Search over strain along [001] under uniaxial stress for a target volume per atom of TiSi (Pnma)

At which strain along [001] under uniaxial stress does the volume per atom of TiSi (Pnma) come to 14.80 Å³, to within 0.01 Å³? Calculations with PET-MAD-S 1.6 in UPET 0.3.1 are used to find out. Calculations are available only at the following settings: -1.5, -0.75, 0, +0.75 and +1.5 %.

A first calculation at 0 % yields 14.83 Å³. The last value is too high. Because stretching a crystal usually gives it more volume, the search moves to −0.75 %. The result there is 14.76 Å³. Settings −0.75 % and 0 % are adjacent among those available, and the target of 14.80 Å³ lies between their results. Neither result is within the tolerance. The closest is that of 0 %, at 14.83 Å³. Linear interpolation between the two results reaches 14.80 Å³ at about −0.32 %.